Using the unnamed code with PBEsol+U, several runs were made to find the biaxial strain in the (0001) plane at which SrCeO3 (P3m1) has a mean nearest-neighbour distance of 2.2736 Å, allowing a difference of 0.0006 Å. No settings other than -3, -2, -1 and 0 % can be used in the calculations.

The value at 0 %, the first setting tried, is 2.2820 Å. The current result is too high. From physics it is known that stretching a crystal usually moves its atoms apart. Following this, the next run used −1 % and gave 2.2777 Å. A linear estimate from the last two runs gives about −2.0 %. The next run is therefore made at −2 %, the nearest available setting, and gives 2.2738 Å. This result is close enough to the target of 2.2736 Å, and the search stops after three runs.